Among 9 crystals of space group P3m1 that contain sulfur, one is sought whose band gap equals 2.11 eV within 0.08 eV. The candidates are calculated one after the other with SCAN in VASP. The crystal structures had been relaxed with PBEsol before these calculations.

Already known for all candidates is the mean atomic mass, listed in the table below.

```
candidate   mean atomic mass (u)
Cd5PbS6                     80.1
AuBiS2                     117.5
Al2CS                       24.5
Pt4TeSe4S3                 110.0
ZnCoSO                      43.1
Pb2SeS                     131.4
Na3LiS4                     25.5
Mg2TeS                      52.1
LaYS3                       64.8
```

Among crystals of space group P3m1 that contain sulfur, the band gap has in earlier results mostly fallen as the mean atomic mass rises, and the search is guided accordingly.

The search begins with Cd5PbS6. Its band gap is calculated to be 1.57 eV.

As the value falls short of the target, the next candidate should have a lower mean atomic mass. This is Mg2TeS, at 52.1 u, which gives 2.08 eV.

The search is thus complete: this crystal meets the requirement within the tolerance.